**Finding the biaxial strain in the (110) plane that gives CsAu (CsCl type) the desired minimum direct gap**

At which biaxial strain in the (110) plane does the minimum direct gap of CsAu (CsCl type) come to 1.095 eV, within 0.010 eV? The question was answered with PBEsol calculations carried out in Quantum ESPRESSO. Runs are available at -2.4, -1.2, 0, +1.2 and +2.4 % and at no other settings, which means the setting in question can only be one of these.

The first run, at 0 %, gives 1.301 eV.

Being too high, this value calls for a second run to settle the direction, made at -2.4 % and giving 1.099 eV. This satisfies the tolerance, and the search is complete.